Using SevenNet-0 in SevenNet, I vary the strain along [0001] under uniaxial stress until the volume per atom of Ta2CN (P-6m2) is 11.37 Å³ to within 0.01 Å³. The settings open to me are -1.2, 0, +1.2 and +2.4 %, and nothing else.

At 0 % the result is 11.35 Å³. So far the result is too low. I know that stretching a crystal usually gives it more volume, so the next setting to try was +1.2 %. It gave 11.40 Å³. End of search, no setting found. The results for the neighbouring settings 0 % and +1.2 % bracket 11.37 Å³, yet both miss the tolerance. Best is 0 %, giving 11.35 Å³. By linear interpolation the target would sit near +0.5 %.